Target lattice parameter c of NbN (NiAs type): scan over share of N replaced by C

The question was at which share of N replaced by C the lattice parameter c of NbN (NiAs type) would come to 5.438 Å, with a tolerance of 0.002 Å. Calculations with SevenNet-0 in SevenNet were used to answer it. Only the settings 0, 12.5, 50, 87.5 and 100 % were accessible to the calculations.

The first run, at 50 %, gave 5.402 Å. This came out too low, but one run alone did not show the direction, so a second run followed at 12.5 %, giving 5.434 Å.

Since the last step had not gone far enough, the next run was at 0 %. The result was 5.443 Å. No setting met the requirement. The neighbouring settings 0 % and 12.5 % gave results on either side of 5.438 Å, and both were outside the tolerance. 12.5 % came closest, at 5.434 Å, and linear interpolation placed the target at roughly 7 %.